Our question concerns MnNiP (P-62m): what biaxial strain in the (0001) plane brings its mean nearest-neighbour distance to 2.2893 Å, give or take 0.0030 Å? To find out, we run PET-OMat-S calculations in UPET 0.3.1. You are limited to the settings -1.6, -0.8, 0, +0.8 and +1.6 %, and no runs can be made at values in between.

A first run at 0 % gives a value of 2.2618 Å. Our current result is too low, and we know that stretching a crystal usually moves its atoms apart. This tells us which side of the range to search, and the next run, with +0.8 %, gives 2.2764 Å. A straight line through the last two runs reaches the target at about +1.51 %. The nearest available setting is +1.6 %, and it gives 2.2907 Å. Since the value now falls within the tolerance, no further runs are needed, and the search finishes after three runs.